We are looking for a crystal among 10 crystals that contain zinc whose longitudinal speed of sound is 5.7 km/s, give or take 0.1 km/s. Each candidate is calculated separately with r2SCAN in the unnamed code.

The following table gives the known mean atomic mass for each candidate.

```
candidate	structure	mean atomic mass (u)
ZnHg3Se4	P-43m	122.88
ZnHg2S3	Imm2	93.79
ZnCd3O4	P-43m	58.33
Li2Zn2AsP	P-4m2	41.76
LiZn	Fd-3m	36.16
ZnIn2	fluorite	98.34
La4MgZn3	Im-3m	97.01
LiZnP	half-Heusler	34.43
Zn3TeSeS	P3m1	72.46
ZnS	wurtzite	48.72
```

Among crystals that contain zinc, a higher mean atomic mass mostly goes with a lower longitudinal speed of sound, according to earlier results. That helps us decide which candidate to try.

The search begins with ZnS. Its longitudinal speed of sound is 5.5 km/s. The value is below the target, so we go to a lower mean atomic mass. Li2Zn2AsP, with 41.76 u, gives 5.6 km/s. With this result, the crystal we were after has been found.